The mean nearest-neighbour distance of TiO2 (I4_1/amd) is to be brought to 1.9411 Å, within 0.0008 Å, by a suitable choice of strain along [110] under uniaxial stress. The calculations use PET-OMat-S+D3(BJ) in UPET. Runs are possible at -2, -1, 0, +1 and +2 %, and not at any setting in between.

The search starts at 0 %, with a result of 1.9394 Å.
Here the value is too low, and stretching a crystal usually moves its atoms apart. This points to +2 % as the next setting, which yields 1.9473 Å.
The target lies between the results at 0 % and +2 %, so the next run is at +1 %, between them. It gives 1.9432 Å.
Between 0 % and +1 %, two neighbouring settings, the result passes the target of 1.9411 Å, yet neither run lands within the tolerance. The best available setting is 0 %, which gives 1.9394 Å. Joining the two results with a straight line suggests about +0.4 %.

The following table records each of these runs in sequence, from the first to the last.

| strain (%) | mean nearest-neighbour distance (Å) |
|---|---|
| 0 | 1.9394 |
| 2 | 1.9473 |
| 1 | 1.9432 |